## Searching among crystals that contain nitrogen for a given effective electron mass

The search looks among 9 crystals that contain nitrogen for one with an effective electron mass of 0.26 mₑ, to within 0.02 mₑ. Candidates are calculated one after the other with HSE06 in the unnamed code. Earlier calculations give the band gap of each candidate, as listed below.

| candidate | structure | band gap (eV) |
|---|---|---|
| AsNO | I2_12_12_1 | 4.0 |
| Mg3ZnC4N8 | R-3m | 3.9 |
| AlGa4P4N | R3m | 0.9 |
| ZnCN2 | R-3m | 3.5 |
| MgZrN2 | P3m1 | 3.3 |
| Sc4GaN5 | R-3m | 1.4 |
| CaHfN2 | I4_1/amd | 1.1 |
| Cu4Se3C4SN4 | R3m | 3.2 |
| Ti2N2O | Cmc2_1 | 3.3 |

Earlier results for crystals that contain nitrogen show that those with a larger band gap mostly have a larger effective electron mass. This guides the choice of the next candidate.

The first candidate is Ti2N2O, with an effective electron mass of 0.85 mₑ.

Too high, so AlGa4P4N is tried next, with a smaller band gap of 0.9 eV. Its result is 0.18 mₑ.

A straight line through the last two results puts the target at a band gap of about 1.2 eV. Among the crystals left, CaHfN2 comes nearest, at 1.1 eV, and gives 0.21 mₑ.

A linear estimate places the target at a band gap of about 1.4 eV. The nearest candidate still available is Sc4GaN5, with 1.4 eV, and its result is 0.34 mₑ.

The search ended without a match. Judging by the results so far and the rule that guided the search, the wanted crystal should have a band gap between 1.1 eV and 1.4 eV, but none of the untried candidates falls in that range. The closest result was that of CaHfN2, at 0.21 mₑ.